Our task is to find the biaxial strain in the (0001) plane for which the maximum zone-centre phonon frequency without LO shift of GaAlSb2 (R3m) comes to 320.20 cm⁻¹, allowing a deviation of 0.40 cm⁻¹. The calculations are done with PBEsol in VASP. Runs were not possible at arbitrary settings. We could use -1, 0, +1 and +2 % and no others.

A first run at +1 % returns 313.63 cm⁻¹. The result lies below the target, but from a single run the right direction is unknown. A run at -1 % gives 320.29 cm⁻¹. This meets the target within the tolerance, and the search stops here. All together, two runs were made.